For RhO2 (rutile), the pressure is sought at which the lattice parameter a equals 4.456 Å to within 0.002 Å. The calculations employ PBEsol and were run in the unnamed code. The runs are restricted to 0, 1.5, 3 and 6 GPa, and no other settings are available.

The initial run was made at 0 GPa and produced 4.466 Å. Because pressure usually shortens the lattice parameters, a value that is too high indicates which side of the range to pursue. The run at 3 GPa was chosen on that basis and yields 4.446 Å.

A linear estimate from the last two results places the target at about 1.5 GPa. The run was made at 1.5 GPa, the closest setting available, and yielded 4.456 Å. This value agrees with the target of 4.456 Å within the tolerance, and the search ends here.

All of the runs discussed in this section are collected below in chronological order.

```json
[
  {"pressure (GPa)": 0, "a (Å)": 4.466},
  {"pressure (GPa)": 3, "a (Å)": 4.446},
  {"pressure (GPa)": 1.5, "a (Å)": 4.456}
]
```